## Searching crystals that contain boron for a chosen band gap

In this example we search among 11 crystals that contain boron. The goal is a band gap of 0.954 eV, within 0.100 eV. We run revPBE calculations in FLEUR MaX-R8.1, one candidate after another. Before these calculations, the structures were relaxed. The method used for that step was PBEsol. Before starting, look at the mean atomic mass. The table gives it for all candidates.

```
candidate	mean atomic mass (u)
InB2PN2 (P3m1)	32.6
VB (Cmcm)	30.9
ScAlB2N4 (P3m1)	18.7
ZrB12 (Fm-3m)	17.0
HfB2 (P6/mmm)	66.7
KB3H3 (Fm-3m)	10.7
AlB2PN2 (P3m1)	17.9
LiCuB2C2 (P-3m1)	19.4
AlBN2 (R-3m)	16.5
EuB6 (Pm-3m)	31.0
BP (zinc blende)	20.9
```

Earlier work on crystals that contain boron gives us a hint. If the mean atomic mass is higher, the band gap is mostly smaller. We follow this hint when choosing.

Let us begin with ScAlB2N4. Its band gap is 2.006 eV. The value lies above the target. The next candidate should have a higher mean atomic mass. VB has 30.9 u, and it gives 0.000 eV. By a straight line through the last two points, the target lies near 25.1 u in mean atomic mass. BP (20.9 u) is nearest and gives 1.240 eV. After three runs, the search has not found the crystal it was looking for. The search rule and the results so far both point to a mean atomic mass between 20.9 u and 30.9 u. We checked the remaining candidates against this range. None of them falls inside it. For comparison, the closest result was 1.240 eV, for BP.